## Screening crystals that contain ruthenium by formation energy

Among 13 crystals that contain ruthenium, we look for one with a formation energy of -0.775 eV/atom within 0.080 eV/atom. PBE calculations in VASP handle one candidate after the other.

We already know the mean atomic mass of every candidate, as the following table shows.

| candidate | structure | mean atomic mass (u) |
|---|---|---|
| Ru3WO8 | Cmmm | 51.3 |
| Sr2FeRuO6 | Fm-3m | 42.8 |
| SrRuNO2 | P4/mmm | 46.9 |
| Ba3Ru2SnO9 | Cmmm | 58.5 |
| FeRuSb2O6 | R3 | 49.6 |
| Al4RhRu3 | Im-3m | 64.3 |
| TaNb2Ru9 | P4/mmm | 106.4 |
| Ru4Si3Ge | Pm | 70.1 |
| Ti2TaAlRu4 | P4/mmm | 88.5 |
| Co2NiRu | Pmm2 | 69.4 |
| RuP2 | Immm | 54.3 |
| RhRu5 | P-3m1 | 101.4 |
| Fe2NiRu | P4/mmm | 67.9 |

This trend holds for crystals that contain ruthenium in earlier results: as the mean atomic mass gets higher, the formation energy mostly gets higher. It guides which candidate comes next.

1. We start with Co2NiRu, whose formation energy comes out as 0.107 eV/atom.
2. Since the value is too high, we move to a lower mean atomic mass and calculate Sr2FeRuO6 (42.8 u), which yields -1.899 eV/atom.
3. A linear estimate from the last two results places the target near a mean atomic mass of 57.7 u. The closest remaining candidate is Ba3Ru2SnO9, at 58.5 u, which yields -1.899 eV/atom.
4. The result falls short of the target. We pick Fe2NiRu, with a higher mean atomic mass of 67.9 u, and obtain 0.141 eV/atom.
5. The last two results, joined by a straight line, point to a mean atomic mass of about 63.7 u. Of the candidates left, Al4RhRu3 lies closest with 64.3 u. It gives -0.770 eV/atom.

The result falls within the tolerance of the target, so this crystal is the one sought, found after five runs.